Which of 10 crystals of space group I4/mmm that contain bismuth has an elastic constant C13 of 12.1 GPa, within 2.0 GPa? Candidates are calculated one after another with PET-OMAD-S in UPET. From earlier calculations, the formation energy of every candidate is already known:

```
candidate   formation energy (eV/atom)
CaLaBi                          -0.717
Ca2Bi                           -0.810
AlTl5Bi6                         0.032
SrSnBi2                         -0.451
La2Bi                           -0.718
K5Ca2Bi3                        -0.552
Zr4Bi4C                          0.222
Sr2Bi                           -0.801
BaCaPd4Bi4                      -0.436
Bi4Sb                            0.095
```

For crystals of space group I4/mmm that contain bismuth, earlier results show that the elastic constant C13 is mostly higher where the formation energy is higher. This rule guides which candidate comes next.

The search opens with Zr4Bi4C, whose elastic constant C13 comes out as 51.3 GPa. Since the result exceeds the target, CaLaBi follows, its formation energy being lower at -0.717 eV/atom. The result is 26.0 GPa. With the result too high, Sr2Bi is chosen for its lower formation energy of -0.801 eV/atom. It returns 11.6 GPa. Here the crystal that was looked for is found, and no further candidates are needed.